There are 12 crystals of four elements to choose from. We want one with a density of 11.080 g/cm³, give or take 0.300 g/cm³. We calculate one candidate at a time with PBE in GPAW 26.7.0. For each candidate, the mean atomic mass is known in advance. The values are listed here.

| candidate | mean atomic mass (u) |
|---|---|
| TaCoSi2Ge2 (R3m) | 73.6 |
| Li2Al2Se3S (Pm) | 42.1 |
| LiMg2In2Ir3 (P-4m2) | 107.7 |
| ScNb2AsS4 (P-3m1) | 54.2 |
| BaZrAg2Te4 (Cmm2) | 119.3 |
| MgCdMo2O8 (P2) | 38.1 |
| Al6NiRh2Ru3 (Immm) | 60.8 |
| Nb2WCN2 (P3m1) | 68.3 |
| Ca2TiMoO6 (Fm-3m) | 32.0 |
| Sr2ZrNbO6 (C2/m) | 45.5 |
| NbV2MoS8 (Pmmm) | 45.6 |
| Sr4ScNbSe8 (C2/m) | 80.0 |

Among crystals of four elements, a higher mean atomic mass mostly goes with a higher density. This is known from earlier results. It guided my choice.

We start with Ca2TiMoO6. The result is 4.410 g/cm³.

The value is too low, so the next crystal needs a higher mean atomic mass. We try LiMg2In2Ir3 (107.7 u) and get 10.961 g/cm³.

This is within the tolerance of the target. So this is the crystal we were looking for.